Calculations with TASK in VASP 6.6.1, one candidate at a time, should find which of 13 crystals of three elements has a median optical transition energy of 10.89 eV within 0.20 eV. Before these calculations, the crystal structures were relaxed with r2SCAN. The table below lists the band gap of every candidate, taken from earlier calculations.

```
candidate         structure  band gap (eV)
Ti3Bi4O12            I4/mmm          2.438
LaSeO                  Cmce          1.247
LaSO                   Cmce          2.291
LaAlO3                 R-3c          5.205
Mn3TeO6                 R-3          1.426
Ba3PdO4              I4/mmm          2.486
Ta2ZnO6            P4_2/mnm          4.010
W3MoO12                I4mm          1.031
Mn3MoO6                 R-3          0.536
Si3Sn3N8                 Pm          2.645
Mn3WO6                  R-3          1.629
PbTiO3     cubic perovskite          2.414
BaSnO3     cubic perovskite          2.255
```

Earlier results for crystals of three elements show that those with a larger band gap mostly have a higher median optical transition energy, and this guides the choice of the next candidate.

The search starts with W3MoO12, whose median optical transition energy comes out as 5.47 eV. Too low, so we pick a crystal with a larger band gap, namely Ta2ZnO6 at 4.010 eV. It yields 8.58 eV. This is too low, so the next candidate has a larger band gap: LaAlO3, with 5.205 eV. It gives 10.83 eV. This value meets the target of 10.89 eV, so the search has found its crystal.